The number of layers at which the ionisation energy of AlCl3 (C2/m) reaches 7.83 eV, within 0.01 eV, was determined by calculations with PBE+D3(BJ) in the unnamed plane-wave code. Only 1, 2, 3 and 4 layers are available as settings for these runs.

The search was started at 3 layers, where 7.79 eV was obtained. Too low a value was obtained, and one run does not show which way to go. A second run at 4 layers gave 7.77 eV. The last step went the wrong way, so 1 layer, on the other side, was run next. It gave 7.91 eV. Since the target falls between the results at 1 layer and at 3 layers, 2 layers was taken next, lying between them. It gave 7.83 eV. The tolerance is met by this value, so the search was concluded.